Finding the share of In replaced by Ga that gives ScInN2 (R-3m) a target density

At which share of In replaced by Ga does the density of ScInN2 (R-3m) come to 6.1 g/cm³, within 0.1 g/cm³? Calculations with PBEsol in VASP answer the question. A run is possible at 0, 33.3, 66.7 and 100 %, and at no setting in between or beyond.

The search begins at 33.3 %, which gives 6.3 g/cm³.

Too high, but one run leaves the direction unknown. We therefore run at 66.7 %, which yields 6.0 g/cm³.

That matches the target of 6.1 g/cm³ within the tolerance, and the search ends after two runs.

Interpolating between runs puts exactly 6.1 g/cm³ at about 55.6 %.